This workflow looks for the strain along [010] under uniaxial stress that brings the uniaxial stress of HfTiI8 (P2) to −0.10 GPa, allowing a deviation of 0.02 GPa, and answers the question with PBE+D3(BJ) calculations in VASP. No runs can be made between the listed settings, which are -1, -0.5, +0.5 and +1 %.

The search begins at +1 %, where the calculation gives 0.16 GPa.

It is known that more stretching needs more tensile stress. With the value so far too high, the workflow continues on the side this indicates and calculates −0.5 %, which yields −0.09 GPa. The result is within the tolerance, so the workflow accepts it and stops the search.